The aim was to find the biaxial strain in the (001) plane that brings the volume per atom of NbW2CN2 (Cm) to 10.421 Å³, within 0.020 Å³. I calculated it with PBEsol in VASP. Only the settings -0.75, 0, +0.75 and +1.5 % are open to calculation here.

A first calculation at 0 % gives 10.329 Å³. So far the value is too low. Since stretching a crystal usually gives it more volume, I moved to +0.75 %, which gives 10.432 Å³. This is within the tolerance, so I ended the search here. From an interpolation between the runs, I estimate that exactly 10.421 Å³ is reached near +0.670 %.